The task is to find the share of Ta replaced by Sn at which Ta2O5 (Cmmm) has a lattice parameter b of 13.049 Å, within 0.006 Å. For this, calculations are made with PBEsol in the unnamed code. The choice of settings is limited, since a run can be set up only at 0, 8.33, 12.5 and 25 %.

The first run is made at 25 %, and a value of 13.122 Å is obtained. A value that is too high was found at the first setting, which lies at the edge of the available range. All remaining candidates are on one side of it. 8.33 % is therefore chosen, and the result is 13.048 Å. The required accuracy has been reached, and the search is finished with two runs. If the runs are interpolated, exactly 13.049 Å would be reached at about 8.56 %.